This memo records a search for the strain along [100] under uniaxial stress at which Ti2W5 (Fmmm) reaches a mean nearest-neighbour distance of 2.7155 Å, give or take 0.0006 Å. All runs use PBEsol in VASP. The settings open to me are -1, 0, +1 and +2 %. Nothing in between can be run.

The first run, at +2 %, gives 2.7231 Å. Status: the value is too high. From physics, stretching a crystal usually moves its atoms apart. I therefore ran +1 % next, which returned 2.7193 Å. From the last two runs, a linear estimate points to about 0.0 %, so I chose 0 % as the nearest available setting. It gives 2.7156 Å. This is close enough to the target of 2.7155 Å, and the search ends after three runs.